For LaYAl2O6 (P4/mmm), the pressure is to be found at which the volume per atom comes to 9.972 Å³ ± 0.040 Å³. Each setting is calculated with MACE-MPA-0+D3(BJ) in MACE. The possible settings for a run are limited to 0, 5, 10 and 20 GPa, so the answer has to be found among these values.

Starting at 20 GPa, the result is 9.622 Å³. The present result is too low, and pressure lowers the volume per atom. This points to 5 GPa as the next setting. There the value comes out at 10.219 Å³. Assuming a straight-line dependence through the last two runs, the target would be met at about 11.2 GPa. At 10 GPa, the nearest available setting, the result is 9.998 Å³. The result lies close enough to the target of 9.972 Å³, and the search stops after three runs.